Here the pressure serves as the setting to be tuned. The goal is a maximum zone-centre phonon frequency without LO shift of 250.3 cm⁻¹ for MgAg (CsCl type), within 3.0 cm⁻¹, as calculated with r2SCAN in the unnamed code. The search is restricted to 0, 5, 10 and 15 GPa, since runs are possible at these settings alone.

Starting at 0 GPa, the calculation returns 205.2 cm⁻¹. The first run was made at an extreme setting. Its result was too low. This left only the settings on one side as candidates. The next choice was 5 GPa, which gave 230.0 cm⁻¹. Following a straight line through the two latest results, the target should lie near 9.1 GPa. The run is made at 10 GPa and yields 250.5 cm⁻¹. The result meets the target of 250.3 cm⁻¹ within the tolerance. No further run is needed, and the search ends after three runs.